Selecting from crystals that contain cadmium by minimum direct gap

Sought is the one among 10 crystals that contain cadmium whose minimum direct gap equals 1.2 eV within 0.2 eV. Each candidate is calculated in turn with GLLB-SC using GPAW. Structural relaxation preceded the calculations and was done with PBE+D3(BJ).

Known values of mean atomic mass for all candidates:

| candidate | structure | mean atomic mass (u) |
|---|---|---|
| MgCdBr2Cl2 | Cm | 61.2 |
| CdHgI2Br2 | P-4m2 | 121.1 |
| ZnCd3Se4 | I-42m | 89.8 |
| CdHgCl4 | C2/m | 75.8 |
| Cd2HgCl6 | C2/m | 70.9 |
| ZnCdBr4 | C2/m | 82.9 |
| Cd2BrCl3 | P3m1 | 68.5 |
| MgCdCl4 | C2/m | 46.4 |
| CdPbSeS | P3m1 | 107.7 |
| MgCdCl4 | P2/m | 46.4 |

Earlier results for crystals that contain cadmium show that those with a higher mean atomic mass mostly have a smaller minimum direct gap. This guides the choice of candidates.

A first calculation, for MgCdCl4 (C2/m), yields a minimum direct gap of 6.6 eV. With the value above the target, CdPbSeS is tried next for its higher mean atomic mass of 107.7 u. The result is 0.5 eV. The next candidate, ZnCd3Se4, has a lower mean atomic mass (89.8 u), as the last result was too low. It gives 1.3 eV. With this crystal found, the search is complete after three runs.